# How the volume per atom of Ge4Sn3C (P3m1) depends on biaxial strain in the (10-10) plane: status of the search

My target is a volume per atom of 24.46 Å³ for Ge4Sn3C (P3m1), with a tolerance of 0.05 Å³. I vary the biaxial strain in the (10-10) plane and calculate each setting with PBE in GPAW 26.7.0. I have set up calculations at -2.25, -1.5, -0.75 and 0 % only. Settings between these values are not possible.

At −1.5 % I get 24.33 Å³. The value so far was too low. Since stretching a crystal usually gives it more volume, I moved to 0 %, on the side this points to, and obtained 24.84 Å³. Between −1.5 % and 0 % the value must pass the target, so I calculated at −0.75 % next and got 24.58 Å³. I found no setting that works. The target of 24.46 Å³ falls between the results for −1.5 % and −0.75 %, and there is no available setting between these two. Both results miss the tolerance. The closest is −0.75 %, at 24.58 Å³. Interpolating linearly, I estimate that the target would be reached at about −1.11 %.